**Finding the biaxial strain in the (010) plane at which BN (Fmm2) has a given band gap**

We want the band gap of BN (Fmm2) to be 3.14 eV, within 0.01 eV. The question is which biaxial strain in the (010) plane gives this. Calculations with vdW-DF-cx in SIESTA 5.4.2 answer it. Calculations are available only at -1, -0.5, 0, +0.5 and +1 %.

The first setting is +0.5 %. The value there is 3.08 eV. Too low. With one point we cannot tell which way to move. So we try 0 %. The result is 3.11 eV. A linear estimate from the last two runs gives about -0.50 %. The nearest available setting is -0.5 %. There we get 3.14 eV. At -0.5 % we get 3.14 eV. This is close enough to 3.14 eV. In total we made three runs.